## Search among point defects in crystals that contain selenium for a set maximum gap near the Fermi level

Target: a maximum gap near the Fermi level of 0.670 eV, within 0.030 eV, for one of 9 point defects in crystals that contain selenium. Calculations are done one at a time with PBE in SIESTA 5.4.2.

Known distance to the site's neighbours values for the candidates, from earlier calculations:

```
candidate   crystal structure                                                              defect  mean distance to neighbours (Å)
MgZn4Se2S3                R3m                                                            11.1% Cl                             2.67
PbSe                   I4/mmm                       25% Au, +1% biaxial strain in the (001) plane                             3.07
ZnCd3Se4                P-43m                                          Ga-doped, cell of 32 atoms                             2.55
Zn3CdSeS3                P3m1  Al-doped, +3% biaxial strain in the (0001) plane, cell of 32 atoms                             2.38
Cd3Se2S                    R3                                          As-doped, cell of 24 atoms                             2.63
MnZn5Se6                 Pmm2                                          Te-doped, cell of 24 atoms                             2.67
Na2Ag2TeSe               P4mm                                          Br-doped, cell of 24 atoms                             3.24
TiGeSn2Se8                P-4                                          Ga-doped, cell of 24 atoms                             2.46
Zn5TeSe4                I-4m2                                                              10% Sb                             2.96
```

Earlier results for point defects in crystals that contain selenium show that those with a larger distance to the site's neighbours mostly have a smaller maximum gap near the Fermi level. This guides the choice.

Beginning with MgZn4Se2S3 with 11.1% Cl gives 1.241 eV. To bring the value down, Br-doped Na2Ag2TeSe is chosen (distance to the site's neighbours 3.24 Å, larger). Result: 0.318 eV. Linear estimate: target at a distance to the site's neighbours near 3.02 Å. Of the remaining candidates, PbSe with 25% Au at 3.07 Å comes closest. Result: 0.414 eV. The result is below target. Next comes Zn5TeSe4 with 10% Sb, whose distance to the site's neighbours is smaller at 2.96 Å, and it gives 0.650 eV. That matches. Search done after four runs.